The question was at which biaxial strain in the (001) plane the band gap of KTaO3 (cubic perovskite) reaches 1.896 eV, within 0.009 eV. We answered it with WC+SOC calculations in FLEUR MaX-R8.1. We did not relax the structures again. They had been relaxed earlier with r2SCAN. Runs were only possible at -2.4, -1.2, 0, +1.2 and +2.4 %.

We started at -1.2 %, which gave 1.991 eV.

The value was above the target. Since the direction was not yet known, we tried +1.2 % next and got 1.901 eV. It lay within the tolerance, and the search stopped there.